Searching films with (11-20) faces for a wanted electron affinity

The question was which of 13 films with (11-20) faces had an electron affinity of 4.6 eV, within 0.1 eV. We calculated the electron affinity one candidate at a time, with PBE in VASP 6.6.1.

We started from earlier results. The table gives the band gap for each candidate.

```
candidate          crystal structure                    film  band gap (eV)
Pb2TeS(11-20)                   R-3m                   4.4 Å            1.5
In5AsP4(11-20)                   R3m                   4.2 Å            1.8
ZnCdSeS(11-20)                   R3m                   8.2 Å            1.7
In2SbP(11-20)                   P3m1                   4.4 Å            1.6
CaCN2(11-20)                    R-3m                   3.7 Å            3.5
Al5B5As8P2(11-20)                  –   9 Å, P at the surface            0.4
Al4InSb5(11-20)                  R3m                   4.5 Å            1.4
HgCdSe2(11-20)                     –  9 Å, Se at the surface            1.1
Al2In3As4P(11-20)                R3m                   8.4 Å            1.2
CdZnS2(11-20)                   P3m1                   6.0 Å            2.2
AlBPN(11-20)                    P3m1                   6.3 Å            1.9
HfAlN2F(11-20)                 P-6m2                  10.0 Å            0.5
AgBiS2(11-20)                   R-3m                   4.0 Å            1.4
```

For films with (11-20) faces, earlier data linked band gap and electron affinity. A larger band gap mostly came with a smaller electron affinity. That guided which candidate we tried.

A first calculation on ZnCdSeS(11-20) gave an electron affinity of 4.1 eV. This was too low. We picked HgCdSe2(11-20), with a smaller band gap of 1.1 eV. The result was 4.6 eV. That was within the tolerance, so this crystal was the one sought. No more crystals were tried.